# Selecting from crystals that contain hafnium by volume per atom

The task: find one of 10 crystals that contain hafnium whose volume per atom is 13.704 Å³, within 0.500 Å³. We calculate candidates one by one with PBE in CP2K. We already know the mean atomic mass for each candidate:

```
candidate   structure  mean atomic mass (u)
ZrHf3S8         P-42m                    74
HfSb        CsCl type                   150
HfTaC2          P-3m1                    96
Zr2HfTaSi4       Pmm2                    82
ZrHf3Se8        P-4m2                   105
Zr3HfSe8        I-42m                    90
ZrHf3S8          C2/m                    74
HfNiSi4          R-3m                    58
Zr3HfO8            P2                    48
HfTi2Pb3O9      P-3m1                    69
```

The choice follows a trend from earlier results for crystals that contain hafnium: a higher mean atomic mass mostly comes with a larger volume per atom.

Candidate one is ZrHf3S8 (C2/m). The calculation gives 21.959 Å³. This is too high. So we pick a crystal with a lower mean atomic mass: Zr3HfO8, with 48 u. It gives 12.608 Å³. The linear estimate gives a mean atomic mass of about 51 u. Of the crystals left, HfNiSi4 lies nearest, at 58 u. We get 15.654 Å³. Compare the remaining candidates with the range from 48 u to 58 u. The results so far and the search rule put the wanted mean atomic mass inside this range. No untried candidate lies inside it. The search therefore ends without a result. Of the crystals computed, Zr3HfO8 gives the closest value, 12.608 Å³.